**Finding the strain along [010] under uniaxial stress at which SiO2 (Cc) reaches a target density**

We sought the strain along [010] under uniaxial stress at which the density of SiO2 (Cc) reaches 2.24 g/cm³, within 0.01 g/cm³, using PBEsol calculations in VASP 6.6.1. Runs can be carried out only at -3.6, -2.4, -1.2 and 0 %, with no intermediate settings.

We began at 0 %, which yields 2.14 g/cm³. With the current value too low, the choice of the next setting follows from the fact that stretching a crystal usually lowers its density. Accordingly, -1.2 % is calculated next and yields 2.17 g/cm³.

The linear estimate based on the last two runs is about -4.0 %, and the closest setting that can be used, -3.6 %, gives 2.24 g/cm³. This value is within the tolerance, so the search ends after three runs.